At which pressure does the maximum atomic spin moment of Co2Ni2Pd (R-3m) come to 1.84 μB, within 0.01 μB? We answer this with calculations using PBEsol in Quantum ESPRESSO. Calculations were possible only at 0, 5, 10 and 20 GPa.

Starting with 0 GPa, we get 1.86 μB. With the first run at an extreme setting and its value too high, every remaining setting lies on one side of it. Of these, we take 10 GPa next, and it gives 1.82 μB. Going by a straight line through the last two runs, the target lies at about 5.0 GPa. So the next run is at 5 GPa, the nearest possible setting, which gives 1.84 μB. That is close enough to the target of 1.84 μB, and the search stops after three runs.